Screening crystals that contain gallium for a target estimated Vickers hardness

Which of 11 crystals that contain gallium has an estimated Vickers hardness of 6.09 GPa, within 0.10 GPa? The estimated Vickers hardness is calculated with MACE-MPA-0 in MACE, one candidate at a time.

Earlier calculations provide the formation energy of every candidate, listed below.

| candidate | structure | formation energy (eV/atom) |
|---|---|---|
| GaInAs2 | P-4m2 | −0.278 |
| Al4GaAs5 | Cm | −0.461 |
| Ga2B2Sb3As | Pm | 0.173 |
| Ga7InAs3P5 | Cm | −0.374 |
| Ga4InSb5 | I-4 | −0.150 |
| Ga4SbAsP2 | Cm | −0.301 |
| Al2Ga6As7N | P3m1 | −0.318 |
| Ga3InSbP3 | R3m | −0.262 |
| Ga2In3Sb4As | R3m | −0.121 |
| Ga6As4PN | Pm | −0.279 |
| AlGa2P3 | P3m1 | −0.496 |

The choice is guided by earlier results for crystals that contain gallium: where the formation energy is higher, the estimated Vickers hardness is mostly lower.

1. The search starts with Ga4SbAsP2, whose estimated Vickers hardness comes out as 4.90 GPa.
2. Since the value is too low, the search moves to a lower formation energy: AlGa2P3 (−0.496 eV/atom), giving 6.31 GPa.
3. The last two results, joined by a straight line, reach the target at a formation energy of about −0.466 eV/atom. Of the remaining crystals, Al4GaAs5 with −0.461 eV/atom is closest. It gives 5.27 GPa.

Formation energy of the wanted crystal, as inferred from the results and the search rule: between −0.496 eV/atom and −0.461 eV/atom. No untried candidate lies in this range, so the search stops here. The closest value, 6.31 GPa, belongs to AlGa2P3.